Take 12 single layers. We're looking for an ionisation energy of 6.065 eV, to within 0.090 eV. We compute one candidate at a time, with r2SCAN in GPAW. The geometries here were relaxed with PBEsol first. These calculations used them as they were.

We already know the band gap of each candidate from earlier calculations. Here they are.

| candidate | band gap (eV) |
|---|---|
| ZnO | 1.1 |
| Al2PBr | 0.8 |
| TiCdBr3Cl3 | 2.0 |
| Sb2Te3 | 1.0 |
| Sc2PbTe4 | 1.0 |
| ZrHfP2Cl2 | 1.4 |
| CrCl3 | 2.6 |
| Ga3Se2S | 2.7 |
| GeSn3O4 | 3.2 |
| GaTe | 1.9 |
| ZrHf2S6 | 1.5 |
| HgSbSe2S | 1.1 |

We look at earlier results for single layers. Those with a larger band gap mostly show a higher ionisation energy. So we choose with that in mind. For TiCdBr3Cl3, the ionisation energy is 7.595 eV. That's our starting point. Above target. Next is Sb2Te3, whose band gap is smaller, at 1.0 eV. We get 4.949 eV. Linear estimate: a band gap of about 1.4 eV. Closest remaining: ZrHfP2Cl2, at 1.4 eV. Value: 6.068 eV. That matches 6.065 eV. This is the one. It took three runs.